Which of the 13 crystals of space group P3m1 has an effective electron mass of 0.125 mₑ, within 0.020 mₑ, is found by calculating candidates in turn with PBEsol in GPAW. Previous calculations provide the minimum direct gap of all candidates. They are collected in the following table.

\begin{tabular}{lr}
\hline
candidate & minimum direct gap (eV) \\
\hline
AlGeP & 1.007 \\
ZrGeC2 & 1.232 \\
CaZn2SeS2 & 1.589 \\
BaHfS3 & 1.639 \\
Mg2Cd2TeS3 & 0.357 \\
Sr3GeTe & 0.418 \\
Pb4TeSe2S & 0.902 \\
Cu5AuI6 & 0.766 \\
ZnPb2Se3 & 1.241 \\
Zn6Te2SeS3 & 0.325 \\
MgZnPbS3 & 1.522 \\
NaAgBr2 & 1.554 \\
B3AsP2 & 2.588 \\
\hline
\end{tabular}

Earlier results for crystals of space group P3m1 show that those with a larger minimum direct gap mostly have a larger effective electron mass. This guides the choice of the next candidate.

1. We start with BaHfS3. The result is 0.783 mₑ.
2. The value is above the target. The next candidate, Zn6Te2SeS3, has a smaller minimum direct gap of 0.325 eV and yields 0.117 mₑ.

The tolerance is met, and the search ends with this crystal.